### Biaxial strain in the (001) plane as a means of fixing the density of MnFeNi6 (P4/mmm)

Aim: to find the biaxial strain in the (001) plane at which the density of MnFeNi6 (P4/mmm) reaches 8.63 g/cm³, within 0.02 g/cm³. Method: MEAM calculations in LAMMPS 22 Jul 2025. The available settings are limited to -3.6, -2.4, -1.2 and 0 %, and each run uses one of these.

An initial run at -3.6 % returns 8.84 g/cm³. At this stage the result is too high, and stretching a crystal usually lowers its density. Setting -2.4 % is therefore run next. It gives 8.73 g/cm³. The last two runs, joined by a straight line, place the target at about -1.3 %. At -1.2 %, the nearest setting available, the result is 8.63 g/cm³. The result agrees with the target of 8.63 g/cm³ to within the tolerance, so the search is complete after three runs.